Calculations with PBEsol (Quantum ESPRESSO 7.5) are used to find the biaxial strain in the (100) plane that brings the mean nearest-neighbour distance of ZnCd2Te2Se (Imm2) to 2.6695 Å, within 0.0010 Å. Calculations are available only at the following settings: 0, +1, +2 and +3 %.

The search starts at +3 %, giving 2.6792 Å. The current value is too high. Since stretching a crystal usually moves its atoms apart, the next run uses +1 % and gives 2.6603 Å. Taking the last two results as linear gives about +2.0 % for the target. The nearest available setting is +2 %, with 2.6694 Å. This lies within the tolerance, and the search ends.